### Selecting among crystals of two elements by transverse speed of sound

Which of 10 crystals of two elements has a transverse speed of sound of 2.0 km/s, within 0.1 km/s? The transverse speed of sound is determined for one candidate at a time with UPET using PET-OMAD-S.

For each of the candidates, the mean nearest-neighbour distance has already been calculated in earlier work, and these values are collected in the table below.

```
candidate  structure  mean nearest-neighbour distance (Å)
Si13Ge            R3                                2.354
Ag2O       CdI2 type                                2.295
NiS        rock salt                                2.324
Si7Sn          P-43m                                2.393
OsP4          P2_1/c                                2.217
Ge5C3          P-43m                                2.080
TaPd5           C2/m                                2.712
P2Se        I4_1/amd                                2.465
Hf2Au         I4/mmm                                2.942
ZnPd          P4/mmm                                2.626
```

The choice of candidates was guided by earlier results for crystals of two elements, in which a larger mean nearest-neighbour distance is mostly accompanied by a lower transverse speed of sound.

1. The first candidate is Ge5C3, whose transverse speed of sound comes out as 3.9 km/s.
2. As the result exceeds the target, the search turns to a crystal with a larger mean nearest-neighbour distance, namely TaPd5 (2.712 Å), and obtains 2.5 km/s.
3. On a linear estimate from the two latest results, the target corresponds to a mean nearest-neighbour distance of roughly 2.938 Å, so Hf2Au (2.942 Å), the closest of those left, is calculated next and yields 1.7 km/s.

After three runs, the search ends without a match. Both the accumulated results and the selection rule point to a mean nearest-neighbour distance between 2.712 Å and 2.942 Å for the sought crystal, but no remaining candidate lies in this range, and the nearest result, 1.7 km/s, belongs to Hf2Au.